At which biaxial strain in the (001) plane does the minimum direct gap of Ge3SnSe2S2 (Pm) come to 0.959 eV, within 0.003 eV? I settle this with LDA calculations in SIESTA 5.4.2. The crystal structures were relaxed beforehand with rev-vdW-DF2. The set of settings I can compute is fixed to -1.6, -0.8, 0, +0.8 and +1.6 %, and no other setting can be checked.

I start at 0 %. The result is 0.951 eV.

Too low so far. Since a single point does not tell me the direction, I run at +0.8 % as well and obtain 0.959 eV. The result lies within the tolerance. I end the search after two runs.